### Biaxial strain in the (001) plane needed for a chosen mean nearest-neighbour distance in HfSnO4 (Cmmm)

I want the biaxial strain in the (001) plane at which the mean nearest-neighbour distance of HfSnO4 (Cmmm) reaches 2.0743 Å, within 0.0002 Å. I calculate it with PBEsol in ABINIT 10.8.3. I can only run the calculation at -1, -0.5, 0, +0.5 and +1 %.

At 0 % the result is 2.0714 Å. The value so far is too low. Since stretching a crystal usually moves its atoms apart, I moved to +0.5 %, which gave 2.0742 Å. This is close enough to 2.0743 Å. The search ends after two runs.